This search looks for the biaxial strain in the (110) plane that brings the strain normal to the plane of Ba2HfO4 (I4/mmm) to -0.30 %. A deviation of up to 0.06 % is accepted. All runs use PBEsol in CP2K. Runs were possible only at the settings -1, -0.5, +0.5 and +1 %.

A first calculation at -0.5 % returns 0.33 %. The result so far is too high. It is known that a crystal that is stretched in a plane usually gets thinner across it. The next run therefore uses +1 %. It gives -0.62 %. By a linear estimate, the target lies at roughly +0.49 %. The run is made at +0.5 %, the nearest available setting. It returns -0.32 %. This is close enough to the target value of -0.30 %. The search therefore ends.